## Which of the crystals of space group I422 has the wanted elastic constant C12

This entry searches 12 crystals of space group I422 for one with an elastic constant C12 of 201 GPa, allowing 6 GPa. I calculate candidates in turn with MACE-MPA-0, using MACE.

For each candidate, the table below lists the mean nearest-neighbour distance from earlier calculations.

| candidate | mean nearest-neighbour distance (Å) |
|---|---|
| Zr4CoAu | 2.796 |
| Ta4NiRu | 2.624 |
| ScNbSn4 | 2.965 |
| Na4MgAu | 3.103 |
| In4NiCu | 2.765 |
| Al4NiPt | 2.568 |
| In4NiAg | 2.844 |
| BaSrO4 | 1.925 |
| In4CuAu | 2.873 |
| CoAuPb4 | 2.979 |
| Cr4BC | 2.137 |
| MnFeSi4 | 2.429 |

The choice is guided by earlier results for crystals of space group I422. In these, crystals with a larger mean nearest-neighbour distance mostly have a lower elastic constant C12.

ScNbSn4 is calculated first and gives 57 GPa.

The value falls short, so I move to Cr4BC, where the mean nearest-neighbour distance is smaller (2.137 Å). It gives 204 GPa.

With this, the crystal that meets the target of 201 GPa is found, and the search ends.